Biaxial strain in the (0001) plane that gives AlGa2In3P6 (P3m1) the wanted minimum direct gap

The workflow varies the biaxial strain in the (0001) plane for AlGa2In3P6 (P3m1). It stops when the calculated minimum direct gap is within 0.02 eV of 1.34 eV. All runs use HSE06@PBE in GPAW. PBEsol was used for an earlier relaxation of the crystal structures. The available settings are limited to -2.4, -1.2, 0, +1.2 and +2.4 %.

The first run is at 0 %. It gives 1.56 eV. The value is too high. One run is not enough to know which way to go. A second run at −2.4 % provides this. It gives 1.69 eV.

The direction was wrong. A run at +1.2 %, on the opposite side, follows. The result is 1.46 eV. Fitting a straight line to the last two runs gives an estimate of +3.1 %. The run is made at +2.4 %, the nearest available setting. The result is 1.33 eV. This meets the tolerance. The workflow ends the search.